Finding the biaxial strain in the (0001) plane that gives Fe3Co4Ni2Si3 (P-3m1) the wanted strain normal to the plane

I wanted to find the biaxial strain in the (0001) plane at which Fe3Co4Ni2Si3 (P-3m1) had a strain normal to the plane of 1.4 %, to within 0.2 %, and ran PBE calculations in the unnamed code to find it. The set of settings open to calculation was -2, -1, +1 and +2 %, and nothing else.

The first run, at -2 %, gave 1.9 %. The result so far was too high, and a crystal that is stretched in a plane usually gets thinner across it. That pointed to +1 % as the next setting, which gave -0.9 %. A linear estimate from the previous two points gave about -1.5 %. I ran the nearest available setting, -1 %, which gave 1.0 %. In the end there was no suitable setting. The target of 1.4 % fell between the results of -2 % and -1 %, adjacent settings whose values both lay outside the tolerance. The nearer one was -1 %, with 1.0 %, and a linear estimate placed the target near -1.4 %.